# Screening films that contain oxygen for a target ionisation energy

Which of 9 films that contain oxygen has an ionisation energy of 8.861 eV within 0.090 eV is determined by HSE06@PBE calculations in GPAW, one candidate at a time. Before the calculations, each structure was relaxed with PBEsol.

The band gap of each candidate is known from earlier calculations:

| candidate | crystal structure | film | band gap (eV) |
|---|---|---|---|
| ZrO2(100) | Pca2_1 | 5.3 Å | 5.7 |
| Ta3In3Se4O8(001) | – | 8 Å, Se at the surface | 1.2 |
| PbCO3(010) | – | 8 Å, O at the surface | 5.1 |
| ZrGeO4(010) | Cmmm | 16.7 Å | 2.9 |
| MgZnCdO3(100) | Imm2 | 10.0 Å | 2.3 |
| In2Si2O7(110) | C2/m | 5.2 Å | 3.9 |
| Bi2SO2(100) | I4/mmm | 7.6 Å | 2.4 |
| SiGeN2O(001) | P2_1 | 9.6 Å | 4.1 |
| CaSO4(110) | F-43m | 6.0 Å | 6.9 |

Among films that contain oxygen, a larger band gap has mostly gone with a higher ionisation energy in earlier results. The search uses this as a guide. The first candidate is In2Si2O7(110), with an ionisation energy of 8.659 eV. The value is below the target. A candidate with a larger band gap, SiGeN2O(001) at 4.1 eV, gives 7.438 eV. The result for SiGeN2O(001) moved away from the target, against the rule of thumb, so the band gap does not decide alone. The search continues. To raise the result, ZrO2(100) is chosen for its larger band gap of 5.7 eV. It gives 8.548 eV. Too low, so we move to a larger band gap: CaSO4(110), with 6.9 eV, gives 8.803 eV. This crystal satisfies the target within tolerance and is the one sought.